We ask at which pressure the volume per atom of Cu5W (P6_322) reaches 11.781 Å³, within 0.030 Å³, and answer this with r2SCAN calculations in VASP 6.6.1. Runs are available at 0, 3, 6, 9 and 12 GPa and at no other settings.

Beginning at 0 GPa, we find 12.357 Å³. The value so far is too high. Since pressure lowers the volume per atom, the next run moved to 3 GPa, which gave 12.169 Å³.

From a straight line through the last pair of results, the target should be reached near 9.2 GPa. The nearest setting available to us is 9 GPa, and it yields 11.836 Å³. The last step went the right way but not far enough, so we continued to 12 GPa. This gives 11.687 Å³. None of the settings gives a result within the tolerance. The target, 11.781 Å³, falls between the results for 9 GPa and 12 GPa, which sit next to each other in the list. Of these, 9 GPa comes closer, with 11.836 Å³, while a straight-line estimate between the two gives about 10.1 GPa.

For reference, every run discussed so far is collected below in the order it was made.

```
pressure (GPa)  volume per atom (Å³)
0                             12.357
3                             12.169
9                             11.836
12                            11.687
```